The 11 crystals of four elements considered here are calculated one at a time with HSE06@PBE in GPAW, until one gives a band gap of 1.12 eV within 0.20 eV. The crystal structures had previously been relaxed with PBEsol.

The mean atomic mass of each candidate is already known and is listed below.

| candidate | mean atomic mass (u) |
|---|---|
| MgHfAl2O6 (P4/mmm) | 35 |
| Al4SbAs2P (P-42m) | 51 |
| Mg3Zn2CdTe6 (P3m1) | 90 |
| NbInS2O2 (P2_1) | 51 |
| LiIn2AuSe4 (I-4) | 94 |
| Sr2SeSO2 (R3m) | 53 |
| Ba2PbAs2O8 (P1) | 58 |
| Mg2ZnCd3O6 (Cm) | 46 |
| BaZnC2O6 (R-3m) | 32 |
| BaAl2SnO6 (R32) | 41 |
| Cs2AgAsCl6 (Fm-3m) | 66 |

For crystals of four elements, earlier calculations indicate that the band gap is mostly smaller where the mean atomic mass is higher. The selection of candidates follows this trend. The search begins with BaZnC2O6, which gives 5.08 eV. The value lies above the target, so Mg3Zn2CdTe6, whose mean atomic mass of 90 u is higher, is calculated next, giving 1.96 eV. With the result above the target, LiIn2AuSe4 follows, having a mean atomic mass of 94 u, which is higher. Its result is 1.05 eV. That result is within the tolerance, and this crystal is therefore the one sought.